Target change in volume per atom among point defects in crystals that contain cadmium

The question here is which of the 13 point defects in crystals that contain cadmium comes to a change in volume per atom of 2.116 %, to within 0.200 %. Calculations are done one candidate at a time, with PBEsol in the unnamed code. Values of distance to the site's neighbours from earlier calculations are listed for every candidate below.

\begin{tabular}{lrrr}
\hline
candidate & crystal structure & defect & mean distance to neighbours (Å) \\
\hline
Ga4CdSb4Se & R3m & Sn-doped, cell of 30 atoms & 2.6117 \\
Cd2SO & Cmmm & P-doped, +0.5\% biaxial strain in the (110) plane, cell of 32 atoms & 2.5320 \\
ZnCdO2 & P3m1 & In-doped, cell of 36 atoms & 2.1003 \\
MgZnCd2S4 & Pm & 6.25\% Cl & 2.6594 \\
CdTe & wurtzite & Fe-doped, cell of 36 atoms & 2.6021 \\
MgZnCd2Te4 & Amm2 & Sb-doped, cell of 32 atoms & 2.7151 \\
Cd2TeSe & P3m1 & Bi-doped, cell of 32 atoms & 2.9728 \\
CaCdGeP2 & P6\_3mc & Au-doped, cell of 30 atoms & 2.4373 \\
Zn2CdSe3 & P6\_3mc & Li-doped, cell of 36 atoms & 2.5026 \\
Cd5Te2SeS2 & R3m & I-doped, cell of 30 atoms & 3.0305 \\
MgCdSeS & P3m1 & In-doped, cell of 36 atoms & 2.6079 \\
MgCdSn2O6 & R3 & Al-doped, cell of 40 atoms & 1.9558 \\
Cd7HgTe2Se6 & Amm2 & I-doped, cell of 32 atoms & 3.0019 \\
\hline
\end{tabular}

Earlier results for point defects in crystals that contain cadmium show that those with a larger distance to the site's neighbours mostly have a larger change in volume per atom, and this guided the choice of candidates.

The search begins with MgZnCd2S4 with 6.25% Cl, whose change in volume per atom comes out at 1.798 %.

Too low. Moving to a larger distance to the site's neighbours, the search takes Sb-doped MgZnCd2Te4, at 2.7151 Å, which returns -0.114 %.

Sb-doped MgZnCd2Te4 did not follow the expected tendency and moved away from the target, so distance to the site's neighbours is only a partial guide. Further candidates follow. To bring the value up, a candidate with a larger distance to the site's neighbours is needed. I-doped Cd5Te2SeS2, whose distance to the site's neighbours is 3.0305 Å, gives 3.761 %.

On a linear estimate the target corresponds to a distance to the site's neighbours of about 2.8966 Å. Among those left, Bi-doped Cd2TeSe lies closest with 2.9728 Å. Its result is 2.177 %.

The search ends with this crystal, whose result is within the tolerance.